The formation energy of Cu2ZnSnS4 (I-4) as a function of the share of S replaced by Se

To find out at which share of S replaced by Se the formation energy of Cu2ZnSnS4 (I-4) equals -0.4986 eV/atom to within 0.0060 eV/atom, a series of PBEsol calculations was run in GPAW 26.7.0. Only the settings 0, 25, 50, 75 and 100 % were available for the runs.

The search begins at 50 %, where the result is -0.4312 eV/atom.

The result is above the target, but with only one run it is not clear in which direction to change the setting, so I ran a second calculation at 0 %, giving -0.4983 eV/atom. Since this result lies within the tolerance, the search was complete after two runs.